The goal here is to find the pressure at which ScP (rock salt) has a density of 3.72 g/cm³, within 0.02 g/cm³. We answer this with PBEsol, using GPAW 26.7.0. The set of allowed settings is limited to 0, 4, 8, 12 and 16 GPa.

The search begins with a run at 0 GPa, which gives 3.48 g/cm³. To correct a value that is too low, we use the fact that pressure raises the density. This leads to 4 GPa, and the run gives 3.61 g/cm³. From the last two runs, a linear estimate gives about 7.4 GPa. The run at 8 GPa, the nearest setting available, yields 3.73 g/cm³. This meets the tolerance, and the search finishes.